Selecting from crystals that contain gallium by band gap

Which of 10 crystals that contain gallium has a band gap of 0.533 eV, within 0.090 eV? We compute the band gap one candidate at a time with optB88-vdW in SIESTA. These calculations use structures relaxed with PBE. The mean atomic mass is already known for all candidates:

| candidate | structure | mean atomic mass (u) |
|---|---|---|
| ScZnGaO4 | R3m | 34.87 |
| Al2GaP3 | Imm2 | 36.10 |
| GaIn3Sb4 | R3m | 112.65 |
| Al2GaP3 | Cm | 36.10 |
| Al5GaAs6 | P31m | 54.51 |
| GaAu | Pnma | 133.35 |
| AlGa5N6 | P31m | 38.30 |
| GaInAs2 | P3m1 | 83.60 |
| GaInP2 | P3m1 | 61.62 |
| GaIn2As2P | P3m1 | 80.03 |

For crystals that contain gallium, earlier results mostly pair a higher mean atomic mass with a smaller band gap, and this guides the search.

First up is GaAu: 0.000 eV.

Since the value is too low, we pick GaIn3Sb4 with its lower mean atomic mass (112.65 u) and obtain 0.000 eV.

Below the target, hence GaInAs2 next, whose mean atomic mass of 83.60 u is lower. Result: 0.000 eV.

Too low. Next is GaInP2, with the lower mean atomic mass of 61.62 u, giving 0.576 eV.

At 0.576 eV, GaInP2 satisfies the target of 0.533 eV after four runs.